Among 12 crystals that contain sulfur, one with a mean nearest-neighbour distance of 2.5923 Å (tolerance 0.0090 Å) is sought. Candidates are calculated one after the other with PBE+D3(BJ) in VASP 6.6.1.

Known values of the mean atomic mass for the candidates are collected in this table.

| candidate | mean atomic mass (u) |
|---|---|
| MoSnSe2S2 (P-6m2) | 72.79 |
| AlInCdS4 (R3m) | 54.64 |
| PtSn3Se3S5 (Pm) | 79.04 |
| NbWSeS3 (Pm) | 75.32 |
| WTeS (Pm) | 114.50 |
| AlGaTl2Se3S (P3m1) | 96.80 |
| Sn3SeS5 (Cm) | 66.16 |
| Zr2W2Se3S5 (P3m1) | 78.95 |
| Ti2Sn2SeS7 (P3m1) | 53.05 |
| Hg2SeS (R3m) | 128.05 |
| VS2 (CdI2 type) | 38.35 |
| HfWSe2S2 (P-6m2) | 97.40 |

Earlier results for crystals that contain sulfur show that those with a higher mean atomic mass mostly have a larger mean nearest-neighbour distance. This guides the choice of the next candidate.

The first candidate is Ti2Sn2SeS7, and its mean nearest-neighbour distance comes out as 2.5118 Å.

This is too low, so a crystal with a higher mean atomic mass is next: PtSn3Se3S5, whose mean atomic mass is 79.04 u. It gives 2.5419 Å.

From a linear estimate through the last two results, the target lies near a mean atomic mass of 122.56 u. The closest remaining candidate is Hg2SeS, at 128.05 u, which gives 2.5909 Å.

This crystal therefore meets the requirement, which completes the search.